Data for crystals of space group R-3m: locating a given shear modulus

A shear modulus of 49.21 GPa, to within 6.00 GPa, is sought among 16 crystals of space group R-3m. Each candidate in turn is calculated with PET-OMAD-S in UPET. The table below gives the volume per atom of each candidate, taken from earlier calculations.

| candidate | volume per atom (Å³) |
|---|---|
| CsLuS2 | 26.9 |
| SrNiF6 | 12.1 |
| LiRhO2 | 9.3 |
| ZrSn3Te8 | 30.7 |
| LiSbTe2 | 27.3 |
| Zr3Hf2C5 | 12.5 |
| HfTa4C5 | 11.2 |
| RbLuS2 | 25.4 |
| MgHfP2 | 18.3 |
| InSbTe2 | 30.5 |
| LiHF2 | 8.5 |
| Rb4HgP2 | 38.8 |
| CuAg | 14.2 |
| Mg7Te6Se | 24.9 |
| ZrHf2N2 | 13.8 |
| TaNbCN | 10.8 |

Previous work on crystals of space group R-3m shows that a larger volume per atom usually goes with a lower shear modulus. Within crystals of space group R-3m, this serves as a guide when choosing which candidate to calculate.

The first candidate is CsLuS2, with a shear modulus of 20.59 GPa.

That falls short, so the next candidate is Mg7Te6Se, with a smaller volume per atom of 24.9 Å³. The calculation gives 30.88 GPa.

A straight line through the last two results puts the target at a volume per atom of about 21.3 Å³. Of the candidates left, MgHfP2 comes closest (18.3 Å³), and it gives 48.07 GPa.

The search therefore ends here, after three runs, with this crystal as the answer.